**Picking out a crystal of wanted mean nearest-neighbour distance from crystals that contain indium**

Among 13 crystals that contain indium, we look for a mean nearest-neighbour distance of 2.6379 Å within 0.0300 Å. Candidates are run one after another with PBE in GPAW 26.7.0. Known values of mean atomic mass for all candidates:

```
candidate	mean atomic mass (u)
In3SbAs2 (Imm2)	102.7
Al2InAsP2 (I-4m2)	50.9
In3As2P (P3m1)	87.5
InN (WC type)	64.4
InBAsP (R3m)	57.9
NaInBr4 (R-3m)	76.2
In2TeS2 (I4/mmm)	84.3
Mg2In2O5 (P6_3/mmc)	39.8
AlGaIn2As4 (P-4m2)	78.3
Ga2In2SeS3 (Pm)	68.0
InTlGeI3Cl3 (R3m)	97.7
Zr2Al3In3 (P-4m2)	76.0
InCuAu (P3m1)	125.1
```

The choice is guided by earlier results for crystals that contain indium: where the mean atomic mass is higher, the mean nearest-neighbour distance is mostly larger as well.

We start with Al2InAsP2, which gives 2.4445 Å.

Since the result falls short, the next pick has a higher mean atomic mass: Ga2In2SeS3 at 68.0 u, yielding 2.4706 Å.

With the result too low, we turn to AlGaIn2As4, which has a higher mean atomic mass (78.3 u). Result: 2.5470 Å.

The linear estimate from the last two results is a mean atomic mass of about 90.6 u. In3As2P, with 87.5 u, is nearest among those left and gives 2.6232 Å.

The search is therefore over: this crystal meets 2.6379 Å.